From a set of 11 crystals that contain arsenic, a crystal with a band gap of 1.1 eV (tolerance 0.1 eV) is sought. The calculations are carried out with HSEsol in VASP 6.6.1, for one candidate at a time. Relaxation of the crystal structures had been carried out beforehand with PBE. The mean atomic mass of each candidate is already known and is listed below.

```
candidate           mean atomic mass (u)
Al3In3Sb4AsP (Cm)                  84.86
AlIn2As2P (P3m1)                   72.91
Ga4Sb2AsP (P-42m)                  78.54
AlAs (zinc blende)                 50.95
In3SbAsP (P3m1)                    95.35
Al7InAs2P6 (C2)                    39.96
MgSiAs2 (P3m1)                     50.56
AlIn3As4 (Cm)                      83.89
GaInAs2 (R3m)                      83.60
Al4SbAs2P (R3m)                    51.31
ZnSnAs2 (P3m1)                     83.48
```

For crystals that contain arsenic, previous results show a tendency for the band gap to be smaller where the mean atomic mass is higher. This is used to guide the search.

The first candidate is GaInAs2, whose band gap comes out as 0.2 eV. With the value too low, AlIn2As2P is chosen next for its lower mean atomic mass of 72.91 u. The calculation returns 1.0 eV. The result is within the tolerance, and the search ends with this crystal.